We look for the strain along [010] under uniaxial stress that gives ScIn2Cu3O6 (C2/m) a volume per atom of 13.808 Å³, within 0.005 Å³, using SevenNet-l3i5 calculations in SevenNet. The available runs cover 0, +0.5, +1 and +1.5 % and nothing in between.

We start at +0.5 % and obtain 13.842 Å³.

So far the result is too high, and stretching a crystal usually gives it more volume. That points the search toward 0 %, where the value becomes 13.809 Å³.

This result falls inside the tolerance, and the search stops here.